## Which strain along [110] under uniaxial stress gives the target transverse strain in ZrTiO4 (I-4m2)

The question is what strain along [110] under uniaxial stress brings the transverse strain of ZrTiO4 (I-4m2) to -0.5 %, give or take 0.1 %. It is settled by LDA calculations in SIESTA. No setting other than -2.4, -1.2, +1.2 and +2.4 % can be run.

At -1.2 %, the first calculation gives 0.5 %.

The value so far is too high. Since a crystal that is stretched in one direction usually shrinks across it, the next setting is +1.2 %, on the side this points to. It gives -0.5 %.

This lies close enough to the target of -0.5 %, and the search stops after two runs.